## Tuning the band gap of ScGaCu2O4 (P-3m1) by strain along [0001] under uniaxial stress

At what strain along [0001] under uniaxial stress does ScGaCu2O4 (P-3m1) have a band gap of 1.103 eV, within 0.006 eV? PBEsol runs in ABINIT are used to find out. The available settings are -1.6, -0.8, 0, +0.8 and +1.6 %, and nothing in between can be run.

The first run, at 0 %, gives 1.046 eV. Too low so far. With a single point the direction is unknown, so −0.8 % is tried next, giving 1.073 eV.

Drawing a straight line through the last two results puts the target at about −1.69 %. The run at −1.6 %, the nearest setting, gives 1.102 eV. Close enough to 1.103 eV. The search stops after three runs.